It is asked which of 12 crystals that contain phosphorus has a mean nearest-neighbour distance of 2.0252 Å, within 0.0200 Å. The mean nearest-neighbour distance is calculated with SevenNet-l3i5+D3(BJ) in SevenNet for one candidate at a time. The mean atomic mass of each candidate is already known and is listed in the table below.

| candidate | structure | mean atomic mass (u) |
|---|---|---|
| Zn2PCl | P3m1 | 49 |
| Al5AsP4 | R3m | 33 |
| LuAgPF | R3m | 83 |
| AlIn3P4 | P3m1 | 62 |
| AlGa3As2P2 | Cm | 56 |
| Ga4SbAs4P | Cm | 73 |
| InBiPCl | R3m | 98 |
| ScPO4 | I4_1/amd | 23 |
| GaInSbP | Pmm2 | 84 |
| B5SbAs2P2 | Imm2 | 39 |
| P2S5 | Fdd2 | 32 |
| GaInAsP | R3m | 73 |

In earlier results for crystals that contain phosphorus, the mean nearest-neighbour distance mostly rises with the mean atomic mass, a higher mean atomic mass going with a larger mean nearest-neighbour distance. This trend guides the selection.

For the first candidate, AlIn3P4, the calculation gives 2.4762 Å.

A crystal with a lower mean atomic mass is needed because the last value is too high. The choice falls on ScPO4 (mean atomic mass 23 u), which gives 1.6484 Å.

A linear estimate from the last two results puts the target at a mean atomic mass of about 41 u. The closest remaining candidate is B5SbAs2P2 (39 u), for which 2.0342 Å is obtained.

This crystal meets the target of 2.0252 Å within the tolerance and is thus the one that was sought. The search required three runs.